The problem is to find which of 14 crystals of space group Imm2 that contain antimony has a mean nearest-neighbour distance of 2.7609 Å, within 0.0300 Å. The mean nearest-neighbour distance is calculated with PBEsol in VASP, for one candidate at a time.

Each candidate's mean atomic mass is known already, and the table below lists it.

| candidate | mean atomic mass (u) |
|---|---|
| AlIn4Sb5 | 109.5 |
| InB2Sb2As | 75.8 |
| Ga2In3Sb4As | 104.6 |
| GaInBSb3 | 93.4 |
| Al5SbAs2P2 | 46.8 |
| KCuSbO3 | 45.4 |
| Al3Ga2Sb5 | 82.9 |
| TaNbGe2BiSb | 125.0 |
| Al2Ga3Sb4P | 78.1 |
| InB2Sb3 | 83.6 |
| Al4GaSb5 | 78.6 |
| Al2InSb3 | 89.0 |
| Hf2Pb4Sb2O13 | 78.0 |
| AlGaSbP3 | 51.9 |

Among crystals of space group Imm2 that contain antimony, a higher mean atomic mass has mostly gone together with a larger mean nearest-neighbour distance in earlier results. We use this tendency to choose among the candidates. The search starts at Hf2Pb4Sb2O13, whose calculated mean nearest-neighbour distance is 2.0756 Å. The result falls short of the target. We therefore turn to TaNbGe2BiSb, whose mean atomic mass is higher at 125.0 u, and obtain 2.7576 Å. The value is within the tolerance of the target, and this crystal is the one sought.